We want to find the thickness of a film with (010) faces at which WSiGe (Pmmn) has a density of states near the Fermi level of 1.1 states/eV per atom, give or take 0.1 states/eV per atom. The runs use PBEsol in VASP. Keep in mind that calculations can be run only at 4, 8, 12 and 16 Å, so the answer has to be one of these settings.

Our starting point is 12 Å, which gives 0.6 states/eV per atom. The value is below the target. With only one point we cannot tell the direction, so we try 4 Å next and get 1.1 states/eV per atom. This meets the target of 1.1 states/eV per atom within the tolerance, so no further runs are needed.